**Reaching a wanted formation energy in Ge2N2O (Cmc2_1) by adjusting the share of Ge replaced by Si**

Using PBEsol in VASP, we search for the share of Ge replaced by Si at which the formation energy of Ge2N2O (Cmc2_1) equals -0.6921 eV/atom to within 0.0600 eV/atom. The only settings at which we can run the calculation are 0, 25, 50, 75 and 100 %.

The first run, at 50 %, gives -1.2199 eV/atom. Since the result is too low and one point does not reveal the direction, we try 25 % next and obtain -0.9446 eV/atom. A linear estimate from the last two runs places the target near 2 %. The nearest setting we can use is 0 %, and there the calculation gives -0.6709 eV/atom. This meets the target of -0.6921 eV/atom within the tolerance, which brings the search to an end.